Using PBE in SIESTA, we search for the pressure at which the lattice parameter b of TiTaAl2 (Pmmm) equals 4.0919 Å, give or take 0.0030 Å. Calculations are available only at 0, 1.5, 3 and 6 GPa, so the answer has to be one of these settings.

The first run, at 3 GPa, gives 4.0748 Å. At present the result is too low. We know that pressure usually shortens the lattice parameters, and this points towards 1.5 GPa. That setting gives 4.0929 Å. This is within the tolerance, so the search ends here. Interpolation between the calculated points puts the setting for exactly 4.0919 Å at about 1.58 GPa.